### Tuning the transverse strain of Zn3HgTeS3 (Cm) through the strain along [001] under uniaxial stress

We look for the strain along [001] under uniaxial stress that brings the transverse strain of Zn3HgTeS3 (Cm) to 0.49 % (tolerance 0.05 %), calculating with Stillinger-Weber in LAMMPS. The available settings are -1.5, -0.75, +0.75 and +1.5 %, and no others.

Run one is at +1.5 % and yields −0.47 %.

So far the result is too low. We know that a crystal that is stretched in one direction usually shrinks across it. That points to +0.75 %, which gives −0.23 %.

The last two runs, joined by a straight line, point to about −1.50 %. So the next run is at −1.5 %, the nearest setting available, and it gives 0.49 %.

Good enough. The search is finished.